At what strain along [1-100] under uniaxial stress does the density of SiGe3 (P-6m2) come to 4.63 g/cm³, within a tolerance of 0.01 g/cm³? Calculations with Tersoff in LAMMPS 22 Jul 2025 are used to find out. Calculations for this entry are available only at -1, 0, +1 and +2 %.

Starting at 0 %, the calculation gives 4.65 g/cm³. So far the result is too high. It is known that stretching a crystal usually lowers its density, so +1 % is the natural next step, and it gives 4.63 g/cm³. The value is close enough to the target of 4.63 g/cm³, which ends the search after two runs.